Using VASP with evGW@r2SCAN, candidates among 13 crystals that contain oxygen are calculated one by one until one has a band gap of 10.0 eV, within 0.3 eV. All calculations start from structures relaxed with HSE06. The mean atomic mass, already known, is listed for each candidate:

```
candidate         structure  mean atomic mass (u)
BaSr3O4               Pm-3m                    58
Y2O3                  P-3m1                    45
YSc2Cu3O6              C2/m                    39
Li3BiO4               I-43m                    37
NaNbO3     cubic perovskite                    33
Y2ScCu3O6              C2/m                    42
LiScO2                 R-3m                    21
Y2ScAlO6               C2/m                    35
Li8ZrSnO8              Amm2                    22
Al2O3                  R-3c                    20
SiO2                  I-42d                    20
Rb2O           antifluorite                    62
HfTiO4                I-4m2                    48
```

Among crystals that contain oxygen, a higher mean atomic mass mostly goes with a smaller band gap, according to earlier results. The choice follows this. Beginning with Li3BiO4 gives 4.0 eV. The result is below target. Next comes Al2O3, whose mean atomic mass is lower at 20 u, and it gives 10.1 eV. Match found. The search ends with this crystal.